**Log: screening crystals of space group R-3m by bulk modulus**

I am searching 8 crystals of space group R-3m for a bulk modulus of 204 GPa, within 6 GPa, calculating one candidate at a time with PET-OMAD-S in UPET. From earlier calculations I already have the volume per atom of each candidate:

| candidate | volume per atom (Å³) |
|---|---|
| Al2SbP | 19.150 |
| Mg4ZnSb | 23.744 |
| Bi4Se3 | 29.554 |
| Nb2MoB6 | 8.939 |
| CaPbS2 | 24.230 |
| ScAlIn2N4 | 11.133 |
| InTlS2 | 23.420 |
| Mg12BiAs6P | 23.968 |

I go by a trend among crystals of space group R-3m: a larger volume per atom usually comes with a lower bulk modulus.

1. Candidate 1 is Al2SbP. Result: 80 GPa.
2. The result is below the target, so I picked Nb2MoB6, with a smaller volume per atom of 8.939 Å³. Result: 256 GPa.
3. Linear estimate: volume per atom about 11.956 Å³. Nearest remaining: ScAlIn2N4, 11.133 Å³. Result: 200 GPa.

Good enough: this crystal meets the target, and it took three runs.